# Search of crystals that contain sulfur for a set value of minimum direct gap

The aim is to find which of 12 crystals that contain sulfur has a minimum direct gap of 0.53 eV, to within 0.06 eV. The minimum direct gap is calculated with LDA in Quantum ESPRESSO 7.5, one candidate at a time. Each structure had first been relaxed with r2SCAN. The table below gives the known mean atomic mass of each candidate.

```
candidate         mean atomic mass (u)
Zn2SeS (I-42d)                    60.4
Ga4CdAs4S (R3m)                   72.3
ZnHgS2 (P6_3mc)                   82.5
Be3CdSeS3 (Amm2)                  39.3
Zn6Te5S (P31m)                    88.5
Sc2CdS4 (spinel)                  47.2
CuAgS (Cmcm)                      67.8
Al4CdAs4S (R3m)                   55.2
HfP2S6 (Fdd2)                     48.1
TlAu3S2 (C2/m)                   143.2
KS (P-62m)                        35.6
CaS2 (I4/mmm)                     34.7
```

In earlier results for crystals that contain sulfur, a smaller minimum direct gap was mostly found where the mean atomic mass was higher. This relation, limited to crystals that contain sulfur, is used to select candidates.

1. First, Sc2CdS4 is calculated, giving a minimum direct gap of 0.73 eV.
2. The value is too high. A crystal with a higher mean atomic mass is taken next, Zn2SeS (60.4 u), and gives 1.42 eV.
3. With Zn2SeS the result moves the wrong way, so the mean atomic mass is only a rough guide. The search continues from here. Since the result exceeds the target, Zn6Te5S is chosen next for its higher mean atomic mass of 88.5 u. Its value is 0.88 eV.
4. The result is above the target, which points to a crystal with a higher mean atomic mass. TlAu3S2, whose mean atomic mass is 143.2 u, gives 0.55 eV.

This crystal matches the target within the tolerance and is the one sought.